We had 14 crystals of space group Cmcm and wanted one with a maximum zone-centre phonon frequency without LO shift of 324.98 cm⁻¹, give or take 30.00 cm⁻¹. Each candidate took its own SevenNet-0 calculation in SevenNet 0.13.0, one after the other.

The table below gave the volume per atom for every candidate, taken from earlier calculations.

```
candidate  volume per atom (Å³)
Al3NiCuIr                  13.5
Ni2W                       12.4
CuAgS                      19.3
ThRbCuS3                   26.7
Rb2PbO3                    21.4
TiCrB3                      8.7
NdCN2F                     13.0
VPO4                       11.3
TaCrO4                     13.3
NbPO4                      11.6
Sc2SnO5                    13.8
Hf3Pd2Si3                  16.8
Rh2W                       14.6
Cr2WB3                      9.2
```

The choice was guided by earlier results for crystals of space group Cmcm, where those with a larger volume per atom mostly had a lower maximum zone-centre phonon frequency without LO shift.

Our first calculation was for NdCN2F and gave a maximum zone-centre phonon frequency without LO shift of 2042.97 cm⁻¹. It was too high, so we went for a crystal with a larger volume per atom. That was Rb2PbO3, at 21.4 Å³, and it came out at 548.29 cm⁻¹. The value was too high. Next came ThRbCuS3, a crystal with a larger volume per atom (26.7 Å³), and it gave 308.49 cm⁻¹. So this was the crystal we had been looking for.